Biaxial strain in the (001) plane needed for a given volume per atom of ZnCdCu4Sn2S8 (C2)

This search looks for the biaxial strain in the (001) plane at which ZnCdCu4Sn2S8 (C2) has a volume per atom of 19.853 Å³, within 0.040 Å³. Each run uses PBEsol in VASP. Runs are available only at -2, -1, 0, +1 and +2 %.

At +1 %, the first run gives 20.309 Å³. The last result was too high. The next setting was chosen on the side indicated by a known effect. That effect is that stretching a crystal usually gives it more volume. With -1 %, the value is 19.870 Å³. The search finished after two runs. The last result is within the tolerance.